The question addressed here is which strain along [010] under uniaxial stress brings the density of BaTeF6 (Fdd2) to 4.88 g/cm³, to within 0.01 g/cm³, and it is answered by a series of r2SCAN calculations with VASP 6.6.1. Only the settings -2, -1, 0, +1 and +2 % are admissible in the runs, which means that the search proceeds over these values alone.

The search opens with a run at 0 %, which gives 4.93 g/cm³.
As the current result is too high and stretching a crystal usually lowers its density, the search continues on the side this indicates, with +2 %. That run gives 4.88 g/cm³.
The result therefore agrees with the target of 4.88 g/cm³ within the tolerance, and no further runs are needed.